Which of the crystals that contain copper has the maximum instantaneous d-shell moment we want?

Calculations with PBEsol+DMFT in w2dynamics are made one candidate at a time, to find which of 13 crystals that contain copper has a maximum instantaneous d-shell moment of 1.7 μB, within 0.1 μB. Structural relaxation was done beforehand, with PBEsol. DMFT describes the paramagnet at 600 K.

Previous calculations supply the maximum lasting d-shell moment for all of the candidates, collected here.

```
candidate      structure  max. lasting moment of a d shell (μB)
FeCu3Se4           P-43m                                   2.35
Ca2CuO3             Immm                                   0.75
LiCuIr2O6             R3                                   0.95
FeCu3Se2S2         P-42m                                   2.37
Zn3CuO4            Pm-3m                                   0.92
AlGaCo2Cu2Ru2       P4mm                                   0.58
CuO            rock salt                                   0.92
ZnCuO2            P4/mmm                                   0.92
MnCu2               Immm                                   3.48
MnCu2SnS4            I-4                                   4.37
VCu2                Immm                                   0.57
MnInCu4           P6_3mc                                   3.68
Ba2CoCu2Se2O2     I4/mmm                                   2.64
```

Guided by earlier results for crystals that contain copper, the search relies on the finding that those with a larger maximum lasting d-shell moment mostly show a larger maximum instantaneous d-shell moment.

The search starts with MnCu2SnS4, which gives 4.4 μB. Too high, then. Next is LiCuIr2O6, whose maximum lasting d-shell moment of 0.95 μB is smaller, and it yields 1.0 μB. Since the value is below the target, FeCu3Se4 follows, its maximum lasting d-shell moment of 2.35 μB being larger. It returns 2.7 μB. In the end, no crystal turned up. Between 0.95 μB and 2.35 μB is where the maximum lasting d-shell moment of the sought crystal ought to fall, according to both the rule behind the search and the values obtained so far, but every candidate not yet tried lies outside that band. The best near miss was LiCuIr2O6, at 1.0 μB.